Matching the minimum direct gap of Rb3Na2Br5 (I4/mmm) to a goal through the biaxial strain in the (001) plane

Using PBE in VASP, we look for the biaxial strain in the (001) plane that brings the minimum direct gap of Rb3Na2Br5 (I4/mmm) to 3.68 eV, with a tolerance of 0.01 eV. The available settings are limited to 0, +1.5, +3 and +4.5 %.

We start at 0 % and get 3.80 eV. The first run already used a setting at one end of the range, and its result came out too high. That leaves only the settings on one side, so the next run uses +3 %, which gives 3.72 eV. A linear estimate from the last two runs points to about +4.5 %. The nearest setting we can use is +4.5 %, and it gives 3.68 eV. The result is close enough to the target, so we are done after three runs.